## Search over share of Se replaced by Te for a target lattice parameter a in Nb2W2Se3S5 (Pm)

At which share of Se replaced by Te does the lattice parameter a of Nb2W2Se3S5 (Pm) reach 5.65 Å, within 0.01 Å? Calculations with PBE+D3(BJ) in VASP 6.6.1 answer this. At settings other than 0, 33.3, 66.7 and 100 %, no runs can be done.

A first calculation at 33.3 % returns 5.68 Å.
That is too high, and one run does not show which way to go, so a second run follows at 0 %. It gives 5.65 Å.
This falls within the tolerance, so the search for 5.65 Å ends with two runs.